### Setting the volume per atom of Sr (fcc): a search over pressure

Sr (fcc): the pressure is sought at which the volume per atom equals 47.2 Å³ within 0.2 Å³. Runs use PBEsol in Quantum ESPRESSO 7.5. The available settings are limited to 0, 0.5, 1 and 1.5 GPa.

At 0 GPa the result is 51.8 Å³. The result so far is too high, and pressure lowers the volume per atom. This points to 0.5 GPa, which gives 50.0 Å³. By a linear estimate the target lies at about 1.28 GPa. The next run is at the nearest available setting, 1.5 GPa: 47.1 Å³. The target was 47.2 Å³. This result is within tolerance, and the search stops here.